### Adjustment of biaxial strain in the (001) plane for a prescribed band gap of Si3SnO8 (P2/m)

The biaxial strain in the (001) plane at which the band gap of Si3SnO8 (P2/m) comes to 2.88 eV, within 0.02 eV, is sought. Calculations were performed with PBE in SIESTA 5.4.2. The structures used here were obtained beforehand by relaxation with PBEsol. No settings other than -1.6, -0.8, 0, +0.8 and +1.6 % were considered in the calculations.

A first run is made at 0 %. It gives 2.85 eV. As the value is too low and a single run gives no direction, a further run at +1.6 % is required. It gives 2.70 eV. Since the last step was in the wrong direction, the next run is made at -0.8 %, on the opposite side. It yields 2.94 eV. Although 2.88 eV is bracketed by the results for -0.8 % and 0 %, which are neighbouring settings, neither result is close enough to it. No finer setting is available. The best result is 2.85 eV, for 0 %, and linear interpolation puts the target at about -0.27 %.